At which strain along [001] under uniaxial stress does the mean nearest-neighbour distance of La3Ti2N3O4 (I-4m2) come to 2.1142 Å, within 0.0008 Å? This is determined with PET-OMAD-S+D3(BJ) in UPET 0.3.1. Calculations are available for -1.5, -1, -0.5 and 0 % only.

At 0 %, the first run yields 2.1205 Å.

So far the value is too high. −1 % is tried next, since stretching a crystal usually moves its atoms apart. It gives 2.1075 Å.

Linear estimation from the last two results gives about −0.48 %. At −0.5 %, the nearest setting available, 2.1140 Å is obtained.

This is within the tolerance, and the search is ended.